## Finding a crystal with a wanted electron affinity among films that contain gallium

The question here is which of 11 films that contain gallium has an electron affinity of 4.31 eV, within 0.04 eV. The electron affinity is calculated one candidate at a time with LDA in GPAW. The following table shows the band gap of the candidates, which is known from earlier calculations.

```
candidate        crystal structure    film  band gap (eV)
RbGaF4(100)                  I-4m2  11.1 Å            4.9
Ga2InAs3(100)                 Imm2   4.1 Å            1.5
GaAlSb2(11-20)                 R3m   8.6 Å            0.6
GaInBiAs(11-20)               P3m1   8.7 Å            0.7
GaInSb2(11-20)                 R3m   4.4 Å            1.0
GaCu2BSe4(100)                 I-4   5.3 Å            0.5
AlGaSbAs(11-20)               P3m1   6.2 Å            0.4
Ga2GeTe(11-20)                 R3m   4.2 Å            1.1
GaInSbAs(11-20)                R3m   4.3 Å            1.3
GaIn2AsP2(010)                Imm2  18.3 Å            0.8
Ga3AsP2(010)                  Imm2  17.5 Å            0.8
```

Earlier results for films that contain gallium show that those with a larger band gap mostly have a lower value of the electron affinity. This was used to guide the choice of candidates. Ga2GeTe(11-20) is calculated first, with a result of 4.13 eV. The result lies below the target, so GaCu2BSe4(100) is tried next, as its band gap is smaller (0.5 eV). It gives 5.03 eV. A straight line through the two latest results points to a band gap near 1.0 eV. The remaining candidate closest to this is GaInSb2(11-20) (1.0 eV). The calculation yields 4.01 eV. The value is too low. The next choice is therefore GaAlSb2(11-20), which has a smaller band gap of 0.6 eV, and its result is 4.30 eV. With this value inside the tolerance, this crystal is the one that was looked for.